This part of the report searches for the pressure that gives BN (Fmm2) a lattice parameter b of 6.571 Å, within 0.020 Å, based on calculations with rev-vdW-DF2 in VASP. Only the settings 0, 1, 2, 3 and 4 GPa were available for the runs.

The search begins at 4 GPa, where the result is 6.095 Å. Physics gives a clear hint here: pressure usually shortens the lattice parameters. With the value too low, the next setting to try was 3 GPa, and it produced 6.178 Å. Because the last step was in the right direction but too small, 1 GPa was tried next, further along, and it gives 6.400 Å. A straight line through the last two runs reaches the target at about -0.5 GPa, so the next run was made at the nearest available setting, 0 GPa, which gives 6.558 Å. This meets the target: at 0 GPa the result is 6.558 Å, after four runs in total.